How I found the share of In replaced by Ga for a chosen mean nearest-neighbour distance in InSb (zinc blende)

I searched for the share of In replaced by Ga at which the mean nearest-neighbour distance of InSb (zinc blende) comes to 2.73 Å, with a tolerance of 0.01 Å, running PBEsol in VASP. The only settings I can do runs at are 0, 25, 50, 75 and 100 %.

I started at 75 % and got 2.68 Å.

That is too low, and one run doesn't tell me which way to go, so I made a second run at 25 %. It gives 2.73 Å. That falls inside the tolerance, and the search took two runs in total.